Screening crystals of three elements for a specified shear modulus

Sought: one of 13 crystals of three elements with a shear modulus of 66.13 GPa, within 4.00 GPa. Candidates are calculated one at a time with PET-OMat-S in UPET 0.3.1.

Values of the mean nearest-neighbour distance, taken from earlier calculations, are listed for all candidates.

\begin{tabular}{lr}
\hline
candidate & mean nearest-neighbour distance (Å) \\
\hline
VWN2 (Imm2) & 2.13 \\
CaClF (P4/nmm) & 2.58 \\
AlIn2Sb3 (P3m1) & 2.78 \\
MnNi2Sb (P4\_2/mmc) & 2.59 \\
PdW2B2 (Immm) & 2.09 \\
RbCdBr3 (cubic perovskite) & 3.02 \\
NbMoGe4 (P4/mmm) & 2.73 \\
Pd3IrSi4 (Pm) & 2.43 \\
KVSe2 (R3m) & 2.77 \\
Ga3In2Sb5 (R3m) & 2.73 \\
Fe5NiTe6 (P-3m1) & 2.56 \\
TbYGa4 (P6/mmm) & 2.69 \\
GaInSb2 (R3m) & 2.74 \\
\hline
\end{tabular}

Within crystals of three elements, earlier results show mean nearest-neighbour distance and shear modulus mostly moving in opposite directions, a larger mean nearest-neighbour distance with a lower shear modulus. This guides the search.

First candidate: CaClF. Its shear modulus comes out as 23.67 GPa. The value falls short of the target, so the next candidate has a smaller mean nearest-neighbour distance. Fe5NiTe6, at 2.56 Å, gives 35.80 GPa. The value lies below the target, so Pd3IrSi4 is chosen for its smaller mean nearest-neighbour distance, 2.43 Å. It yields 66.72 GPa. That is close enough to the target, and this crystal is the one looked for.